At which strain along [001] under uniaxial stress does HfSnO4 (Cmmm) attain a band gap of 2.103 eV (tolerance 0.005 eV)? This is addressed with PBEsol calculations performed in GPAW. Input structures were relaxed with PBE in a separate step. Calculations are available only at the following settings: -1, -0.5, 0, +0.5 and +1 %.

Starting at +1 %, the calculation returns 2.033 eV. An extreme setting was tried first. Its result was too low, which leaves only the settings on one side of it. Of these, +0.5 % is run next and gives 2.057 eV. Taking the last two results as linear gives about -0.46 % for the target. The nearest available setting is -0.5 %, with 2.103 eV. With this result inside the tolerance, the search concludes after three runs.